To find the strain along [010] under uniaxial stress at which CoNiRu (C2/m) attains a density of 10.52 g/cm³, within 0.01 g/cm³, we performed a series of PBEsol calculations with VASP. Since runs are possible only at -1.5, 0, +1.5 and +3 %, the answer is restricted to these values.

An initial calculation at 0 % yields 10.58 g/cm³. It is known that stretching a crystal usually lowers its density. As the current result was too high, this pointed to +3 % as the next setting, and the run there gave 10.48 g/cm³.

From a linear estimate through the previous two runs, the target should lie at about +1.8 %. The closest setting that can be used is +1.5 %, and it gives 10.52 g/cm³. This value lies within the tolerance, so the search was complete after three runs.

All calculations referred to in the preceding paragraphs are gathered in the table below, listed chronologically.

<table>
<tr><th>strain (%)</th><th>density (g/cm³)</th></tr>
<tr><td>0</td><td>10.58</td></tr>
<tr><td>3</td><td>10.48</td></tr>
<tr><td>1.5</td><td>10.52</td></tr>
</table>